Screening crystals of space group I-42d for a target band gap

Among 8 crystals of space group I-42d, we seek one with a band gap of 2.10 eV ± 0.10 eV, computing candidates in turn with HSE06 using VASP 6.6.1. The underlying crystal structures were obtained by relaxation with r2SCAN. Each candidate's mean atomic mass is available beforehand:

```
candidate  mean atomic mass (u)
GaCuSe2                    72.8
ZnGeP2                     50.0
GaCuTe2                    97.1
CdSnP2                     73.3
MgSiN2                     20.1
CuBS2                      34.6
GePbP2                     85.4
CdSnAs2                    95.2
```

Among crystals of space group I-42d, a higher mean atomic mass has mostly gone with a smaller band gap in earlier results, and this guides the search. MgSiN2 is tried first, with a band gap of 4.75 eV. To lower the result, the next candidate has a higher mean atomic mass: GaCuSe2 at 72.8 u, yielding 1.36 eV. The result falls short of the target. Next is ZnGeP2, with a lower mean atomic mass of 50.0 u, which yields 1.91 eV. A linear estimate places the target near a mean atomic mass of 42.1 u. The closest remaining candidate, CuBS2 at 34.6 u, yields 2.79 eV. The search ends without a match. The results so far and the guiding rule place the wanted mean atomic mass between 34.6 u and 50.0 u, but no untried candidate falls in this interval. The closest result is that of ZnGeP2, at 1.91 eV.